Our aim is a crystal with a minimum direct gap of 5.5 eV, within 0.2 eV, among 11 crystals with the rock-salt structure. We calculate candidates one after the other with r2SCAN in Quantum ESPRESSO. A relaxation with PBE provides the crystal structures for these calculations.

We already know the mean atomic mass of all candidates, as the following table shows.

| candidate | mean atomic mass (u) |
|---|---|
| ZnS | 48.72 |
| NaCl | 29.22 |
| AgI | 117.39 |
| KCl | 37.27 |
| AlN | 20.49 |
| CuCl | 49.50 |
| YN | 51.46 |
| AgCl | 71.66 |
| KF | 29.05 |
| ScN | 29.48 |
| RbBr | 82.69 |

The search relies on earlier results for crystals with the rock-salt structure, in which a higher mean atomic mass mostly comes with a smaller minimum direct gap.

We start with YN, which gives 1.0 eV.

Too low. We therefore turn to AlN, whose mean atomic mass is lower at 20.49 u, and obtain 6.0 eV.

By linear estimate from the last two results, the target lies near a mean atomic mass of 23.59 u. The closest remaining candidate, KF at 29.05 u, gives 6.6 eV.

This time the rule of thumb fails: KF moves the result away from the target. We keep in mind that mean atomic mass is not all that counts and go on. To bring the value down, we take ZnS, a crystal with a higher mean atomic mass of 48.72 u. The result is 2.7 eV.

A linear estimate from the last two results suggests a mean atomic mass of roughly 34.60 u. The closest remaining candidate is KCl, with 37.27 u, whose calculation yielded 5.6 eV.

This crystal meets the criterion, and the search closes.